### Finding the biaxial strain in the (100) plane that gives NaLiCl2O8 (Amm2) a chosen density

We look for the biaxial strain in the (100) plane that brings the density of NaLiCl2O8 (Amm2) to 2.23 g/cm³ within 0.01 g/cm³, using PBE in VASP. Only -2.4, -1.2, 0, +1.2 and +2.4 % are available as settings for the runs.

At 0 %, the first calculation yields 2.31 g/cm³. The current result is too high. We use the fact that stretching a crystal usually lowers its density and choose +2.4 % as the next setting. This run gives 2.23 g/cm³. We accept this result, since it falls within the tolerance around the target 2.23 g/cm³. The search ends after two runs.